The biaxial strain in the (0001) plane at which Ag (hcp) reaches a target density

For Ag (hcp), we search for the biaxial strain in the (0001) plane that gives a density of 10.28 g/cm³ within 0.02 g/cm³. The calculations use EAM in LAMMPS. The available settings are -1.5, -0.75, 0, +0.75 and +1.5 %, and no others.

At 0 %, the first run yields 10.48 g/cm³. So far the result is too high, and stretching a crystal usually lowers its density. The search therefore continues with +1.5 % and obtains 10.28 g/cm³. The result meets the target within the tolerance, and the search stops after two runs.